Using r2SCAN in VASP, we seek the biaxial strain in the (11-20) plane for which the mean nearest-neighbour distance of VMoC (P3m1) comes to 2.0450 Å, allowing a tolerance of 0.0009 Å. Runs were possible at -1, -0.5, 0, +0.5 and +1 % and at no other settings, which limits the question to these points.

Starting at 0 %, the calculation returns 2.0534 Å. The value so far was too high. Because stretching a crystal usually moves its atoms apart, the next run used -1 %, which gave 2.0369 Å. A straight line through the last two runs reaches the target at about -0.51 %. The nearest available setting is -0.5 %, which gives 2.0450 Å. The result falls within the tolerance, which ends the search after three runs.